# Setting biaxial strain in its plane to obtain a target minimum direct gap for GaInS2 (single layer)

The aim was to find the biaxial strain in its plane at which the minimum direct gap of GaInS2 (single layer) reached 2.12 eV, within 0.05 eV. Calculations with r2SCAN in GPAW were used to answer this. The workflow allowed runs at -3, -1.5, 0, +1.5 and +3 % and at no other settings.

The first run, at 0 %, gave 2.45 eV. Being too high, the first result alone did not indicate which way to move. A second run at +1.5 % gave 2.14 eV. This was within the tolerance of the target, and the search ended after two runs.